# CuBiF4 (R-3m) and pressure: a step-by-step search for a wanted minimum direct gap

Our question is at what pressure the minimum direct gap of CuBiF4 (R-3m) reaches 0.96 eV, allowing a tolerance of 0.02 eV. To answer it, we run calculations with PBE in Quantum ESPRESSO. Only 0, 2.5, 5, 7.5 and 10 GPa are available as settings for the runs, and any answer must be chosen from among them.

Our first calculation, at 7.5 GPa, yields 1.03 eV. That lies above the target, and one run alone cannot tell us the direction. A second run at 10 GPa gives 1.10 eV. A straight line through the last two runs reaches the target at about 5.0 GPa. The nearest setting available is 5 GPa, and it gives 0.96 eV. The result lies within the tolerance, which means the search is finished. Reaching 0.96 eV took three runs.